### Tuning the mean nearest-neighbour distance of Hf8C5 (R-3m) by share of Hf replaced by Ti

To find the share of Hf replaced by Ti at which Hf8C5 (R-3m) had a mean nearest-neighbour distance of 2.2237 Å, within 0.0080 Å, a series of r2SCAN calculations was run in VASP 6.6.1. Runs could be performed only at 0, 12.5, 50, 75 and 100 %.

The search began at 0 %, which gave 2.2668 Å.

At the outermost setting the value was too high. This left the settings on one side only, and of these 12.5 % was taken next. It gave 2.2204 Å. Since this fell within the tolerance, the search stopped after two runs.